**Target density of states near the Fermi level in crystals that contain tantalum: a candidate search**

For 10 crystals that contain tantalum, the aim is to find one with a density of states near the Fermi level of 0.570 states/eV per atom (tolerance 0.030 states/eV per atom). The density of states near the Fermi level was obtained one candidate at a time, using r2SCAN in VASP 6.6.1. Structural relaxation was done separately with PBE, and the relaxed structures were used as input.

Already known for each candidate is the mean atomic mass, as listed here:

```
candidate    structure  mean atomic mass (u)
TaCoW             P3m1                   141
Ta2NbSi4Ge2         C2                    79
Ta2MoSi6          C222                    70
ZrTa2Si6          C222                    69
TaNbP2           P-6m2                    84
Sc2TaNbSe6          R3                    84
TaSiC2             R3m                    58
TaNbS5            Amm2                    62
TaNb4N5          P-6m2                    62
Ta2Ni           I4/mcm                   140
```

Earlier results for crystals that contain tantalum indicate that those with a higher mean atomic mass mostly have a higher density of states near the Fermi level, and the choice was guided by this.

Ta2Ni was calculated first and gives 0.884 states/eV per atom. To bring the result down, TaNbP2 was tried, having a lower mean atomic mass of 84 u. It gives 0.585 states/eV per atom. The result lies within tolerance, so this is the crystal being searched for.